Calculations with PBE in VASP determine the pressure at which the mean nearest-neighbour distance of In8Te6SeS (Cmm2) comes to 2.888 Å, within 0.003 Å. The choice of setting is restricted to 0, 1.5, 3 and 4.5 GPa.

A first run at 0 GPa yields 2.931 Å. With the value too high and given that pressure usually brings the atoms closer together, the next run uses 1.5 GPa. It gives 2.908 Å. By a straight line through the last two results, the target lies at about 2.8 GPa. Run at the nearest setting, 3 GPa: 2.888 Å. This meets the target within the tolerance, and no further runs are needed.